Out of 10 crystals that contain germanium, the aim was to find one with a band gap of 0.600 eV, allowing 0.100 eV. Candidates were calculated one after another with AM05 in Quantum ESPRESSO. The calculations started from structures that had been relaxed with HSE06.

The mean atomic mass of each candidate was already known and was listed in the table below.

<table>
<tr><th>candidate</th><th>structure</th><th>mean atomic mass (u)</th></tr>
<tr><td>Sc2Ge2O7</td><td>C2/m</td><td>31.6</td></tr>
<tr><td>SrGeO3</td><td>cubic perovskite</td><td>41.6</td></tr>
<tr><td>Si6GeC5</td><td>P31m</td><td>25.1</td></tr>
<tr><td>SrCaGe2O6</td><td>Pmma</td><td>36.9</td></tr>
<tr><td>ZnGeO3</td><td>R3c</td><td>37.2</td></tr>
<tr><td>Sc2GeSnO7</td><td>Cm</td><td>35.7</td></tr>
<tr><td>SrCaGe2O6</td><td>P4/mmm</td><td>36.9</td></tr>
<tr><td>GeTe</td><td>R3m</td><td>100.1</td></tr>
<tr><td>GeSiC2</td><td>P3m1</td><td>31.2</td></tr>
<tr><td>CaGeO3</td><td>cubic perovskite</td><td>32.1</td></tr>
</table>

The choice was guided by earlier results for crystals that contain germanium: among them, a higher mean atomic mass mostly came with a smaller band gap.

Starting with CaGeO3, we found a band gap of 0.881 eV. Since the last result was too high, a candidate with a higher mean atomic mass was taken. For Sc2GeSnO7 (35.7 u), 3.676 eV was obtained. Contrary to the rule of thumb, the value for Sc2GeSnO7 lay further from the target, which showed that mean atomic mass alone did not decide the outcome. We continued. Being too high, the result led to the choice of GeTe, a crystal with a higher mean atomic mass of 100.1 u, which yielded 0.442 eV. The last value fell short of the target, so SrGeO3, with its lower mean atomic mass of 41.6 u, was calculated next, giving 0.235 eV. The calculation for SrGeO3 moved the result away from the target. The rule of thumb had not held here, so mean atomic mass could not be the whole story, and we went on. Since the value was below the target, the search moved to a lower mean atomic mass with SrCaGe2O6 (Pmma), at 36.9 u, which gave 0.541 eV. The value was close enough to 0.600 eV, and the search stopped with this crystal.